PBE calculations in VASP 6.6.1 are used to identify, among 12 crystals that contain cadmium, a crystal whose formation energy equals −1.333 eV/atom within 0.060 eV/atom. One candidate is calculated at a time.

Earlier calculations provide the volume per atom of every candidate, and these values are collected below.

| candidate | structure | volume per atom (Å³) |
|---|---|---|
| CdPb3Se4 | Pm-3m | 28.57 |
| Cd2HgSeS2 | P3m1 | 27.63 |
| Mg2ZnCd3O6 | Cm | 14.47 |
| CsK3Cd2Hg2Sb4 | Pm | 37.88 |
| Cd2As2O7 | C2/m | 14.50 |
| Zn5CdO6 | Cm | 13.11 |
| Mg5Cd | C2/m | 22.30 |
| ZnCdO2 | R3m | 14.61 |
| InCdAgSb2 | Cmc2_1 | 26.33 |
| ZnCdGe2O4 | Pm | 15.53 |
| Zn3CdO4 | P-43m | 13.45 |
| GaCd6Bi | R-3m | 24.84 |

Candidates are selected on the basis that, for crystals that contain cadmium, earlier results mostly link a larger volume per atom with a higher formation energy. The first candidate, Mg5Cd, yields a formation energy of −0.044 eV/atom. The value exceeds the target, so a candidate with a smaller volume per atom is chosen. For Zn5CdO6 (13.11 Å³), −1.348 eV/atom is obtained. The target of −1.333 eV/atom is thus met by this crystal, and no further candidates were examined.